### Selecting one of the crystals of space group P-6m2 by its density

PET-OMat-S calculations in UPET are run on 11 crystals of space group P-6m2, one at a time, until one shows a density of 14.36 g/cm³ within 0.30 g/cm³.

The candidates and their known mean atomic masses:

| candidate | mean atomic mass (u) |
|---|---|
| TiWC2 | 63.9 |
| CoBC | 27.3 |
| LaCeCu2Sn2 | 107.3 |
| CdNi2Pb | 109.2 |
| TaVBe2C2 | 45.7 |
| InPd4 | 108.1 |
| InAlSb2 | 96.3 |
| NbV4MoC6 | 38.7 |
| Co2Pt2SiGe | 101.5 |
| GaIr2Pb | 165.3 |
| CoRhRu2 | 91.0 |

Among crystals of space group P-6m2, a higher mean atomic mass has mostly gone with a higher density in earlier results, and the search uses this.

TiWC2 is calculated first and gives 8.80 g/cm³. The last result is below the target, so CdNi2Pb follows, whose mean atomic mass of 109.2 u is higher. It yields 10.02 g/cm³. The value is too low. Moving to a higher mean atomic mass, we take GaIr2Pb, whose mean atomic mass is 165.3 u, and obtain 14.20 g/cm³. This crystal is the one that was looked for, so the search ends after three runs.